### Finding the biaxial strain in the (110) plane that gives La3In (Cu3Au type) a wanted in-plane stress

We want to find the biaxial strain in the (110) plane at which La3In (Cu3Au type) attains an in-plane stress of 0.686 GPa, to within 0.100 GPa. This is done with a series of calculations using r2SCAN in the unnamed code. In answering it, we can draw only on calculations at -2, -1, +1 and +2 %, the settings at which runs are possible.

A first calculation at -2 % returns -1.549 GPa. The result up to this point is too low. It is known that more stretching needs more tensile stress, so the setting has to be shifted accordingly, and with -1 % the calculation gives -0.747 GPa. A linear estimate from the last two runs places the target at roughly +0.8 %, so the next run is at the nearest available setting, +1 %. It gives 0.704 GPa. The result is close enough to the target value of 0.686 GPa to fall within the tolerance, and the search is complete after three runs.